**A target mean nearest-neighbour distance among crystals of space group Cm**

This section describes a search over 8 crystals of space group Cm. The target is a mean nearest-neighbour distance of 1.95 Å, with a tolerance of 0.03 Å, and each mean nearest-neighbour distance is computed with PBEsol in the unnamed code, one candidate at a time.

The table below lists the mean atomic mass of each candidate, which is already known.

| candidate | mean atomic mass (u) |
|---|---|
| AlGa2InSb3As | 90.18 |
| Lu3YO6 | 70.98 |
| Si3SnC2 | 37.83 |
| BeCu2SiSeS3 | 42.42 |
| Ga4AsP3 | 55.84 |
| Sr5Cr5Si6 | 54.16 |
| TaNbBi2 | 172.95 |
| Ni3PtW | 111.00 |

Earlier results suggest a useful rule for crystals of space group Cm: those with a higher mean atomic mass mostly have a larger mean nearest-neighbour distance. The search followed this rule.

1. For TaNbBi2, the first candidate, the calculated mean nearest-neighbour distance is 2.85 Å.
2. Too high, so we move to a lower mean atomic mass. The candidate Sr5Cr5Si6 has 54.16 u and gives 2.45 Å.
3. To bring the value down, we take Si3SnC2, which has a lower mean atomic mass (37.83 u). This gives 1.85 Å.
4. A linear estimate from the last two results gives a mean atomic mass of about 40.55 u. The closest remaining candidate is BeCu2SiSeS3, at 42.42 u. It gives 2.18 Å.

It is worth recording how this search ended. The runs completed so far, read alongside the search rule, indicate that the crystal we are looking for should have a mean atomic mass between 37.83 u and 42.42 u. None of the remaining candidates lies in that window, so the search closes without a result. Of the crystals computed, Si3SnC2 came closest, with 1.85 Å.